Our question concerns Cd2Pb3Se5 (C2/m): what biaxial strain in the (001) plane brings its volume per atom to 26.228 Å³, give or take 0.060 Å³? To find out, we run PBEsol calculations in GPAW. Only -2, -1, 0, +1 and +2 % are available as settings for the runs, and any answer must be chosen from among them.

At 0 %, where we start, the calculation gives 25.861 Å³. Since the value is too low and stretching a crystal usually gives it more volume, there is no need to test settings on the other side. The next run, at +1 %, produces 26.187 Å³. That is close enough to the target of 26.228 Å³, and the search stops after two runs.